PET-OMat-S calculations in UPET are run on 13 crystals that contain selenium, one at a time, until one shows a longitudinal speed of sound of 3.644 km/s within 0.100 km/s. The table lists the volume per atom of each candidate, taken from earlier calculations.

```
candidate          volume per atom (Å³)
Pb4Se3S5 (Cm)                    28.284
ZnCd2HgSe2S2 (Pm)                26.580
Mg3HgSe2S2 (Cmm2)                25.864
Mg3Cd3SeS5 (P3m1)                25.215
Sc5As4Se (I4/m)                  20.654
Pb2SeS (C2/m)                    28.526
Zn6Te3SeS2 (P31m)                25.386
Mg5SeS4 (Cm)                     23.820
CdPbSe2 (P6_3mc)                 31.605
Cd6Te3SeS2 (Cm)                  31.588
AlGaIn2SeS5 (P1)                 21.051
Pb6SeS5 (C2/m)                   27.575
Cu2B2SeS3 (C2)                   14.891
```

In earlier results on crystals that contain selenium, the longitudinal speed of sound was mostly lower for those with a larger volume per atom. This trend guides the choice.

The first calculation, for Pb2SeS, gives a longitudinal speed of sound of 3.269 km/s.

Since the value falls short of the target, we pick ZnCd2HgSe2S2, with a smaller volume per atom of 26.580 Å³. Its result is 3.616 km/s.

The result meets the target, so this crystal ends the search.